At what strain along [0001] under uniaxial stress does the volume per atom of SiC (R3m) come to 10.578 Å³, within 0.008 Å³? To find out, calculations were run with MACE-MPA-0 in MACE 0.3.16. Calculations are available only at the settings -1, -0.5, 0, +0.5 and +1 %.

The search begins at 0 %, where the result is 10.563 Å³. At this stage the value was too low. It is known that stretching a crystal usually gives it more volume. The search therefore turned to +0.5 %, and the result was 10.605 Å³. Between the neighbouring settings 0 % and +0.5 %, the result passes the target of 10.578 Å³, but neither setting gives a value within the tolerance. The closest result, 10.563 Å³, belongs to 0 %. A linear estimate between the two puts the target at about +0.18 %.